Search for the pressure at which MgSn5O6 (P4mm) reaches a given density

Goal: a density of 6.0 g/cm³ for MgSn5O6 (P4mm), within 0.1 g/cm³, by varying the pressure. All runs use PET-MAD-S 1.6+D3(BJ) in UPET. The available settings are 0, 2, 4, 6 and 8 GPa. Runs at other settings are not possible.

The search starts at 0 GPa with a result of 5.6 g/cm³. With the value too low, the search moves toward 2 GPa because pressure raises the density. That run gives 6.0 g/cm³. That is close enough to 6.0 g/cm³, and no further runs are made.